Among 11 point defects in crystals that contain chlorine, which one reaches a maximum gap near the Fermi level of 1.51 eV, within 0.10 eV? Candidates are calculated one by one with PBE+D3(BJ) in the unnamed plane-wave code. From earlier calculations, the change in volume per atom of each candidate is already known:

```
candidate  crystal structure                                                                defect  change in volume (%)
CaCl2                   R-3m                                            Br-doped, cell of 48 atoms                 0.598
ZrPCl                   P3m1   O-doped, +2.4% biaxial strain in the (0001) plane, cell of 27 atoms                -0.873
ScCl3                    R-3  Se-doped, +1.5% biaxial strain in the (0001) plane, cell of 32 atoms                 0.142
CdCl2                  P-4m2                                            In-doped, cell of 24 atoms                 1.184
CuHClF                   R3m    Co-doped, −1% biaxial strain in the (0001) plane, cell of 32 atoms                -1.516
SbI3Cl8                  P-1                                             O-doped, cell of 36 atoms                -1.469
MgZnCl4                 C2/m   In-doped, +1.6% biaxial strain in the (100) plane, cell of 36 atoms                 0.808
CaMgCl4                 C2/m                                             O-doped, cell of 36 atoms                -0.660
VBrCl                     Cm                                             S-doped, cell of 36 atoms                -1.164
Ti2BrN2Cl               Pmm2                                             S-doped, cell of 24 atoms                -0.924
Ir2Br3Cl3                 Pm                                            Se-doped, cell of 32 atoms                -0.006
```

Going by earlier results for point defects in crystals that contain chlorine, those with a larger change in volume per atom mostly have a larger maximum gap near the Fermi level. This guides which one to try.

For O-doped CaMgCl4, the first candidate, the calculation gives 4.07 eV.

To bring the value down, Co-doped CuHClF is next, as its change in volume per atom is smaller (-1.516 %). The result is 0.69 eV.

Based on a straight line through the previous two results, a change in volume per atom of about -1.308 % should do it. That makes S-doped VBrCl (-1.164 %) the best choice left, and it gives 1.00 eV.

A straight line through the last two results puts the target at a change in volume per atom of about -0.585 %. Of those left, O-doped ZrPCl comes nearest (-0.873 %), and it gives 1.56 eV.

With that, the search is over, since this crystal meets the target within tolerance.